### Setting biaxial strain in the (010) plane so that Ge4Te3S (Pm) has the wanted volume per atom

We look for the biaxial strain in the (010) plane that brings the volume per atom of Ge4Te3S (Pm) to 27.5 Å³, within 0.1 Å³, calculating each setting with rev-vdW-DF2 in VASP. We can only run the calculations at 0, +1.5, +3 and +4.5 %.

At 0 %, the first result is 26.3 Å³. Our value is too low, and stretching a crystal usually gives it more volume. The search therefore moves to +1.5 %, where we get 26.9 Å³. A linear estimate based on the last two runs gives +3.0 %. Next is +3 %, the closest available setting, with a result of 27.5 Å³. This meets the target of 27.5 Å³ within the tolerance. The search is complete.

For reference, here are all the runs from this search, in the order they were carried out:

| strain (%) | volume per atom (Å³) |
|---|---|
| 0 | 26.3 |
| 1.5 | 26.9 |
| 3 | 27.5 |